This search concerns WMoS4 (P-6m2): which biaxial strain in the (0001) plane gives a mean nearest-neighbour distance of 2.4192 Å, within 0.0008 Å? Each run is a PBE+D3(BJ) calculation in the unnamed code. The settings available for the runs are 0, +0.75, +1.5 and +2.25 %, and no others.

We start at 0 % and get 2.4035 Å. The current value is too low. From physics, stretching a crystal usually moves its atoms apart. That points us to +0.75 %, and the run gives 2.4086 Å. Following a straight line through the two latest results, the target should lie near +2.31 %. The run at +2.25 %, the nearest setting, gives 2.4193 Å. The result matches the target within the tolerance, so we stop here.

For reference, here are all the runs from this search, in the order they were carried out:

| strain (%) | mean nearest-neighbour distance (Å) |
|---|---|
| 0 | 2.4035 |
| 0.75 | 2.4086 |
| 2.25 | 2.4193 |